Searching among crystals of four elements for a given formation energy

Which of 13 crystals of four elements has a formation energy of -0.86 eV/atom, within 0.10 eV/atom? The formation energy is calculated with LDA in SIESTA, one candidate at a time.

Earlier calculations give the volume per atom of each candidate:

```
candidate    structure  volume per atom (Å³)
GaAgTeSe           R3m                  24.4
NaLiGa2Te4         I-4                  31.0
Sr2InPO6         Fm-3m                  11.2
ZrHf3CN3           R3m                  11.5
SnBiSbSe4          R3m                  26.8
TaNb3Br4N4        P3m1                  16.6
TiAl5CoW        P4/mmm                  14.0
ZrSi7Ge3C5          Pm                  13.3
Hf2Ti2CN3          R3m                  10.4
SrCu3AuSb2         R3m                  19.0
ZrHfTi2O8          I-4                  10.3
NbCo2MoSi2      Pmn2_1                  12.4
Zr3Al3PdIr2      P-62m                  16.7
```

For crystals of four elements, earlier results link a larger volume per atom to a higher formation energy in most cases, which guides the choice of candidate.

The search starts with Sr2InPO6: -2.74 eV/atom. Too low. Moving to a larger volume per atom, the next candidate is GaAgTeSe (24.4 Å³), which yields 0.02 eV/atom. Linear estimate from the last two results: a volume per atom of about 20.2 Å³. Next is SrCu3AuSb2, nearest at 19.0 Å³, giving -0.22 eV/atom. This is more than the target, which points toward a smaller volume per atom. Zr3Al3PdIr2, with 16.7 Å³, gives -0.92 eV/atom. The search therefore ends here with the crystal sought.